Among 16 films with (110) faces that contain oxygen, I looked for one with an ionisation energy of 6.5 eV within 0.1 eV, calculating the ionisation energy with PBEsol in VASP for one candidate at a time. The following table gives the previously calculated band gap for each candidate.

```
candidate       crystal structure                    film  band gap (eV)
Mg3ZnO4(110)               P4/mmm                   6.3 Å           2.33
Zn2CdO3(110)               I4/mmm                   9.0 Å           0.28
ScPO4(110)               I4_1/amd                   9.3 Å           4.27
LaVO4(110)               I4_1/amd                   5.3 Å           3.33
Lu2Si2O7(110)                C2/m                  15.8 Å           4.17
MgZnO2(110)                P4/mmm                   8.5 Å           1.24
Cu4SO(110)                  P-43m                   6.4 Å           0.61
Ta2O5(110)                   Cmmm                  11.1 Å           2.35
Ba2MgSO6(110)               Fm-3m                   5.5 Å           1.46
BaWO4(110)               I4_1/amd                   8.5 Å           4.28
Cd5S3O2(110)                    –  10 Å, O at the surface           0.72
Ba2LiReO6(110)              Fm-3m                  11.4 Å           1.68
HfSnO4(110)                I4_1md                   4.8 Å           2.34
HfSiO4(110)                 F-43m                   5.8 Å           0.93
V2Cd2O7(110)                 C2/m                  16.3 Å           2.50
Mg2ZnGeO4(110)                  –  8 Å, Ge at the surface           1.96
```

Earlier results for films with (110) faces that contain oxygen show that those with a larger band gap mostly have a higher ionisation energy. I used this trend to guide the choice of candidates.

1. The first candidate was Lu2Si2O7(110), for which I obtained an ionisation energy of 6.7 eV.
2. The value exceeds the target. I therefore chose a candidate with a smaller band gap, namely LaVO4(110) (3.33 eV), and obtained 7.2 eV.
3. The calculation for LaVO4(110) departs from the rule of thumb, moving away from the target. Other factors besides the band gap evidently play a role. I proceeded with the search. With the result too high, I selected V2Cd2O7(110), which has a smaller band gap of 2.50 eV. It yielded 7.2 eV.
4. This is too high, so I turned to a crystal with a smaller band gap: Mg2ZnGeO4(110), whose band gap is 1.96 eV. It gave 4.4 eV.
5. A straight line through the last two results puts the target at a band gap of about 2.36 eV. Of the remaining candidates, Ta2O5(110) comes closest, at 2.35 eV, and it gave 6.5 eV.

With this result inside the tolerance, I identified this crystal as the one sought.